Calculations with PBE in SIESTA were used to determine the share of Sc replaced by Ga at which Sc2O3 (R-3c) attains a formation energy of -2.66 eV/atom, within 0.09 eV/atom. Within this study, runs can be made at 0, 25, 50, 75 and 100 % and at no other setting.

Starting from 75 %, we obtain -2.21 eV/atom. The value exceeds the target, and with a single run the direction is unknown. At 100 %, a second calculation gives -1.78 eV/atom. From a straight line through the two most recent points, the target lies at roughly 49 %. At 50 %, the closest setting available, we obtain -2.66 eV/atom. No further settings were tried, as this value falls within the tolerance. The search thus required three runs.